Using PBE in ABINIT, we went through 10 crystals that contain tin one candidate at a time, looking for one with a band gap of 1.875 eV, within 0.070 eV. Earlier calculations give the mean nearest-neighbour distance for every candidate, as summarised in the following table.

| candidate | mean nearest-neighbour distance (Å) |
|---|---|
| HfGe2SnO8 (C222) | 1.94 |
| SiGeSn2O8 (Imm2) | 1.87 |
| MgSnO3 (cubic perovskite) | 2.18 |
| SnO2 (P3_121) | 1.97 |
| Sn3Te2Se (P-3m1) | 3.12 |
| SnC (rock salt) | 2.40 |
| Pt3Sn (Cu3Au type) | 2.87 |
| TiSnPb2O6 (Fm-3m) | 2.16 |
| Y2MgAu2Sn (P3m1) | 2.87 |
| NbSnPb2O6 (Fm-3m) | 2.21 |

Among crystals that contain tin, a larger mean nearest-neighbour distance has mostly gone together with a smaller band gap in earlier results. This trend guides which candidate we try next. The first candidate is Y2MgAu2Sn, with a band gap of 0.000 eV. To bring the result up, we pick a crystal with a smaller mean nearest-neighbour distance, namely SnO2 (1.97 Å), and obtain 1.850 eV. This meets the target of 1.875 eV within the tolerance, so the search ends with this crystal.